The aim is to find which of 11 crystals of space group Pc has a volume per atom of 28.7 Å³, within 0.8 Å³. The volume per atom is calculated for one candidate at a time with PBEsol in VASP. For every candidate, the mean atomic mass is known beforehand, as shown below.

\begin{tabular}{lr}
\hline
candidate & mean atomic mass (u) \\
\hline
MgAs3P & 56 \\
GaInAsN & 68 \\
NbVO4 & 35 \\
Zn2SiGeP4 & 44 \\
BaHg2Si2Te7 & 124 \\
La2ZnAg2Sn & 113 \\
Ag2HgSiO4 & 64 \\
AlGaAg2Te4 & 103 \\
MgCdHg2Te4 & 131 \\
TaNbP2 & 84 \\
TiSnS4 & 49 \\
\hline
\end{tabular}

The next candidate was chosen using a trend from earlier results for crystals of space group Pc: a higher mean atomic mass mostly goes with a larger volume per atom.

1. We start with TaNbP2, which gives a volume per atom of 15.5 Å³.
2. The result is below the target, so we choose a crystal with a higher mean atomic mass, namely MgCdHg2Te4 (131 u). It gives 34.2 Å³.
3. The last two results give a linear estimate of about 117 u for the mean atomic mass. Among the candidates left, La2ZnAg2Sn is closest with 113 u, and its result is 24.0 Å³.
4. A straight line through the last two results suggests a mean atomic mass near 121 u. Of those remaining, BaHg2Si2Te7 (124 u) is closest, and it gives 33.1 Å³.

The closest result in this search was 33.1 Å³ for BaHg2Si2Te7. Based on the rule used and on all results so far, the wanted crystal needs a mean atomic mass between 113 u and 124 u, and none of the remaining candidates has one. The search therefore ends without finding it.